**Choice of the biaxial strain in the (0001) plane for a given minimum optical phonon frequency of Si3N4 (P6_3/m)**

The aim is to find the biaxial strain in the (0001) plane at which Si3N4 (P6_3/m) has a minimum optical phonon frequency of 183.4 cm⁻¹, to within 1.0 cm⁻¹. Calculations use PBEsol in the unnamed code. The choice of setting is limited to -2.4, -1.2, 0, +1.2 and +2.4 %.

The first run, at 0 %, gives 174.2 cm⁻¹.

Too low. A second run at −2.4 % is needed to see the trend. It gives 154.3 cm⁻¹.

A straight line through the last two runs reaches the target at about +1.1 %. The nearest available setting is +1.2 %. It gives 181.4 cm⁻¹.

We go further in the same direction, to +2.4 %. The result is 187.1 cm⁻¹.

The results for +1.2 % and +2.4 % lie on either side of 183.4 cm⁻¹. The two settings are neighbours, and both results miss the tolerance. +1.2 % is the closest, with 181.4 cm⁻¹. A straight line between the results reaches the target at roughly +1.6 %.